Question: which of 12 crystals of space group P6_3/mmc has a minimum optical phonon frequency of 29 cm⁻¹, within 4 cm⁻¹? The minimum optical phonon frequency is calculated for one candidate at a time with LDA in GPAW.

Candidates and their bulk modulus from prior calculations:

| candidate | bulk modulus (GPa) |
|---|---|
| WS2 | 64 |
| TaBeSi | 200 |
| BaLiAs | 42 |
| MoS2 | 62 |
| KNbO2 | 169 |
| BP | 75 |
| Al | 84 |
| BaLiBi | 33 |
| SrAgAs | 63 |
| NaAuSe | 47 |
| TiBeSi | 152 |
| WSe2 | 55 |

For crystals of space group P6_3/mmc, bulk modulus and minimum optical phonon frequency have mostly risen together in earlier results: a higher bulk modulus, a higher minimum optical phonon frequency. Candidates are picked accordingly.

1. Run 1: NaAuSe. Result 18 cm⁻¹.
2. Since the value is below the target, WSe2 follows, with its higher bulk modulus of 55 GPa. It gives 25 cm⁻¹.

WSe2 meets the target with 25 cm⁻¹, after two runs.